The question here is which of 10 crystals that contain platinum has a Young's modulus of 179 GPa, within 7 GPa. The Young's modulus is calculated with MACE-MPA-0 in MACE, one candidate at a time. We already have the volume per atom of each candidate from earlier calculations. I have listed them here:

\begin{tabular}{lr}
\hline
candidate & volume per atom (Å³) \\
\hline
FeCoNi2Pd2Pt2 (Pmmm) & 13.582 \\
TiPtSiGe (Pmn2\_1) & 16.220 \\
Co21Pt2B6 (Fm-3m) & 10.081 \\
GaInPt4 (P-6m2) & 16.277 \\
TaPtIrW (Pmm2) & 15.691 \\
CuAu2Pt3 (C2/m) & 15.774 \\
TiAlCuPt (F-43m) & 14.559 \\
Cu2AgPt (P2) & 14.479 \\
GdPt3 (Cu3Au type) & 18.016 \\
PtSn2 (fluorite) & 23.523 \\
\hline
\end{tabular}

The choice was guided by earlier results for crystals that contain platinum, where those with a larger volume per atom mostly had a lower Young's modulus. I started with TaPtIrW, which gave 306 GPa. The result lies above the target. The next candidate was PtSn2, with a larger volume per atom of 23.523 Å³, and it gave 65 GPa. Since the result is below the target, I moved to a smaller volume per atom and took GdPt3 (18.016 Å³), which gave 183 GPa. That matches the target of 179 GPa within the tolerance, so this is the crystal I was looking for. It took three runs to find it.